For S (P3_221), the pressure that gives a minimum direct gap of 1.83 eV, within 0.03 eV, is sought with LDA calculations in FLEUR. Before these calculations, each structure was relaxed with PBE+D3(BJ). Available settings for runs: 0, 1.5, 3 and 4.5 GPa, and none in between.

Run one: 4.5 GPa, with 1.40 eV. The first run sat at the edge of the settings and fell short. Only one side is left to try. 1.5 GPa comes next and yields 1.81 eV. The result lies within tolerance, and the search is complete after two runs.